Finding a crystal with a given longitudinal speed of sound among crystals that contain hafnium

Among 10 crystals that contain hafnium, we looked for one with a longitudinal speed of sound of 5.8 km/s, allowing 0.1 km/s, and evaluated the candidates one by one with PBEsol in the unnamed plane-wave code. We already had the mean atomic mass of each candidate, listed here.

| candidate | mean atomic mass (u) |
|---|---|
| HfNbN2 (P6_3/mmc) | 74.9 |
| Zr2HfCN2 (I4/mmm) | 66.8 |
| Ba2ZrHfO6 (P4/mmm) | 64.0 |
| Hf2CO (R-3m) | 96.2 |
| HfVSiC (P4/mmm) | 67.4 |
| HfTiSi (P-62m) | 84.8 |
| ZrHf3O8 (P2/m) | 62.9 |
| HfTiN2 (P4/nmm) | 63.6 |
| Sr2HfSiO6 (Fm-3m) | 47.8 |
| Zr3HfCN3 (Pm-3m) | 63.3 |

Since crystals that contain hafnium with a higher mean atomic mass have mostly shown a lower longitudinal speed of sound in earlier results, the candidates are chosen with this in mind.

For Zr3HfCN3, the first candidate, the longitudinal speed of sound is 7.5 km/s. The value is above the target, and the next candidate therefore has a higher mean atomic mass. For HfTiSi, with 84.8 u, the result is 5.8 km/s. The result falls within the tolerance, so this is the crystal the search was looking for.